Our question: at what biaxial strain in the (0001) plane does the Poisson's ratio of SiC (P-6m2) reach 0.271, within 0.002? We answer it with rev-vdW-DF2 calculations in Quantum ESPRESSO 7.5. Our choice is limited to -1.5, -1, -0.5 and 0 %. Any other setting is outside what we can compute.

First try: 0 %. This gives 0.232. The first run sat at the edge of the available settings. Its result was too low, so every remaining candidate lies on one side. We try −1 % and get 0.258.

Draw a straight line through the last two runs. It reaches the target at about −1.50 %. The nearest available setting is −1.5 %. It gives 0.271. This is close enough to the target of 0.271. We stop here.

All runs are collected in the following table. They appear in the order in which they were done.

```
strain (%),Poisson's ratio
0,0.232
-1,0.258
-1.5,0.271
```